## Finding the shear strain between [100] and [010] that gives Zr2VRu3Si3 (Amm2) a chosen mean nearest-neighbour distance

For Zr2VRu3Si3 (Amm2), we look for the shear strain between [100] and [010] that gives a mean nearest-neighbour distance of 2.5109 Å, to within 0.0010 Å. Each run is a PET-OMat-S calculation in UPET. We can carry out runs at 0, +1.8, +3.6 and +5.4 % and at no other settings.

Our first calculation is made at +1.8 %. It gives 2.5195 Å. Too high, then. One point says nothing about direction, so we add a run at +3.6 % and obtain 2.5111 Å. This is within the tolerance, and the search ends here after two runs.